Screening crystals of three elements for a target transverse speed of sound

Among 15 crystals of three elements, which one has a transverse speed of sound of 5.47 km/s? The tolerance is 0.10 km/s. Candidates are calculated one after another with PET-MAD-S 1.6 in UPET.

The candidates and their volumes per atom, known from earlier calculations, are shown in the table below.

| candidate | volume per atom (Å³) |
|---|---|
| Ca2Cl3F (Pmn2_1) | 21.39 |
| Al3P2N (Imm2) | 16.53 |
| Sc2Sn2Te5 (Cm) | 31.81 |
| Cu4I3Cl (Cm) | 25.24 |
| Si4Ge5Sn (I-4) | 22.64 |
| CuInS2 (P-4m2) | 21.20 |
| In5As4P (R3m) | 27.86 |
| AlInBi2 (Pmmm) | 27.86 |
| TaIrGe (half-Heusler) | 17.96 |
| Si4GeSn (P3m1) | 22.83 |
| Y2Sc5N7 (R-3m) | 12.22 |
| K2SnI6 (Fm-3m) | 42.59 |
| Sn5PbC6 (P3m1) | 16.45 |
| RhIrMo6 (P-4m2) | 15.26 |
| NaSrSb (P-62m) | 31.70 |

The choice of candidates follows a trend seen in earlier results for crystals of three elements. In these, a larger volume per atom usually comes with a lower transverse speed of sound.

We start with Sn5PbC6. The calculation gives 3.31 km/s.

This is too low. A crystal with a smaller volume per atom is next: Y2Sc5N7, with 12.22 Å³. It gives 5.50 km/s.

This crystal meets the requirement. The search ends after two runs.